Si7Ge (Amm2): solving for the biaxial strain in the (100) plane at a given volume per atom

The task is to find the biaxial strain in the (100) plane that puts the volume per atom of Si7Ge (Amm2) at 20.74 Å³, with a tolerance of 0.03 Å³. We calculate with PET-MAD-S 1.6, using UPET. The available settings are -1, -0.5, 0, +0.5 and +1 %. There are no runs at any other setting.

At +0.5 %, the result is 20.60 Å³.

Current value: too low. The physics says that stretching a crystal usually gives it more volume, so the next setting is +1 %, and it yields 20.75 Å³.

That is within the tolerance, so the search stops here.